The goal is a strain normal to the plane of 0.985 % for WSe2 (P6_3/mmc), give or take 0.090 %. The question is what biaxial strain in the (0001) plane gets there. We use PBE+D3(BJ) calculations in VASP 6.6.1 to find out. Runs were possible at a fixed set of settings only. These were -2.4, -1.2, +1.2 and +2.4 %.

A first calculation at −1.2 % gives 0.476 %.
The search tries −2.4 % next and gets 0.963 %. The reason for this choice is simple. The value was too low, and a crystal that is stretched in a plane usually gets thinner across it.
This is close enough to the target of 0.985 %. The search stops after two runs.